Calculations with r2SCAN in the unnamed code determine the biaxial strain in the (001) plane at which the in-plane stress of AlInCu2O4 (C2/m) comes to 2.9 GPa, within 0.3 GPa. Runs can be performed at -1, -0.5, +0.5 and +1 % and at no other setting.

First run: -0.5 %, with -1.6 GPa.

With the value too low and given that more stretching needs more tensile stress, the next run uses +1 %. It gives 3.1 GPa.

This meets the target within the tolerance, and no further runs are needed.

Interpolated between runs, 2.9 GPa corresponds to about +0.936 %.